At which pressure does the volume per atom of Ni2SnBi (P-6m2) reach 17.840 Å³, within 0.100 Å³? We answer this with SevenNet-l3i5 calculations in SevenNet. Runs can be performed at 0, 4, 8 and 16 GPa, but not at any intermediate setting.

We start at 0 GPa, which gives 18.545 Å³. The value we have is too high, and pressure lowers the volume per atom. This places the next run at 8 GPa, which returns 17.386 Å³. Drawing a straight line through the latest two points puts the target near 4.9 GPa. At 4 GPa, the closest setting, the result is 17.895 Å³. The result falls within the tolerance, and no further runs are needed.